Among 10 crystals of three elements, I'm looking for one whose effective electron mass comes to 0.66 mₑ, within 0.02 mₑ. Method: WC in FLEUR, one candidate per run. All structures come from an earlier relaxation with PBEsol.

From earlier calculations, the band gap of each candidate is already known:

| candidate | structure | band gap (eV) |
|---|---|---|
| MgTiO3 | cubic perovskite | 1.8 |
| YGaN2 | R-3m | 1.5 |
| NaLiS | P4/nmm | 3.1 |
| Ba2AsCl | R-3m | 1.0 |
| NaLi7O4 | Cm | 4.3 |
| NaCuS | P4/nmm | 0.3 |
| AlInO3 | Imma | 1.9 |
| BaPb3Se4 | Pm-3m | 0.4 |
| HgPbSe2 | P3m1 | 0.3 |
| Sn3PbF8 | Pm-3m | 3.2 |

Among crystals of three elements, a larger band gap has mostly gone with a larger effective electron mass in earlier results, so the search uses that as a guide.

Candidate 1 is NaCuS, with an effective electron mass of 0.11 mₑ. That's too low, so next is a crystal with a larger band gap: NaLi7O4, at 4.3 eV. It gives 0.65 mₑ. That matches the target of 0.66 mₑ, and the search is done after two runs.